Which of 10 oxygen vacancies in crystals that contain oxygen has a defect formation energy of 2.961 eV, within 0.100 eV? We calculate the defect formation energy one candidate at a time with PBE in VASP. The table below lists the maximum shift of a host atom for every candidate, taken from earlier calculations.

```
candidate  crystal structure                                                                            defect  max. shift of a host atom (Å)
NaCuO                 I4/mmm                                                       O vacancy, cell of 35 atoms                           0.16
LuAl3O6                   Cm                                         O vacancy (site 3 of 6), cell of 29 atoms                           0.17
NbVO5                     Cm                                O vacancy (next to 2 Nb and 1 V), cell of 27 atoms                           2.47
LaYO3                     Cm                                         O vacancy (site 1 of 9), cell of 29 atoms                           0.21
ZnAl2O4               spinel                                                       O vacancy, cell of 27 atoms                           0.48
SrBe3O4                P-62c                                         O vacancy (3-fold site), cell of 47 atoms                           0.08
KTaO3                 P4/mmm  O vacancy (site 1 of 2), −1% biaxial strain in the (001) plane, cell of 29 atoms                           0.09
Hf2TiVO8                P2/m                                O vacancy (next to 1 Hf and 2 V), cell of 23 atoms                           0.32
Zr2SiGeO8               Cmm2                                         O vacancy (site 3 of 4), cell of 23 atoms                           0.75
SiGe3O8                 Immm                                         O vacancy (site 2 of 3), cell of 35 atoms                           0.68
```

Among oxygen vacancies in crystals that contain oxygen, a larger maximum shift of a host atom has mostly gone with a lower defect formation energy in earlier results. We use this to pick candidates.

Starting with the O vacancy in SrBe3O4, we obtain a defect formation energy of 6.926 eV. To bring the value down, the search moves to a larger maximum shift of a host atom and takes the O vacancy in NbVO5 (2.47 Å), which gives 2.894 eV. This crystal fits the search, and no further candidates need to be checked.